Using PBE in GPAW, we calculate the maximum zone-centre phonon frequency without LO shift of 13 crystals of space group Imm2 one by one until a value of 595 cm⁻¹, within 20 cm⁻¹, is found. As a starting point, the table below gives the mean nearest-neighbour distance of each candidate, taken from earlier calculations.

| candidate | mean nearest-neighbour distance (Å) |
|---|---|
| In2S3 | 2.46 |
| Ga2BAs3 | 2.24 |
| Al3SbAs2 | 2.52 |
| TaNbBi2 | 2.88 |
| Si2PbC3 | 1.95 |
| BeCd2Se2S | 2.35 |
| GaIn2Sb2As | 2.65 |
| In3AsP2 | 2.59 |
| AlGaInAs3 | 2.53 |
| MgCd2Se2S | 2.55 |
| Al3Sb2As | 2.56 |
| GaB2As3 | 2.15 |
| TaNbN2 | 2.22 |

For crystals of space group Imm2, earlier results indicate that the maximum zone-centre phonon frequency without LO shift is mostly lower when the mean nearest-neighbour distance is larger. The search makes use of this.

A first calculation for Si2PbC3 yields 824 cm⁻¹. The result lies above the target. Moving to a larger mean nearest-neighbour distance, we calculate Ga2BAs3 (mean nearest-neighbour distance 2.24 Å) and find 588 cm⁻¹. This value agrees with the target of 595 cm⁻¹ within the tolerance, so this crystal is the one looked for.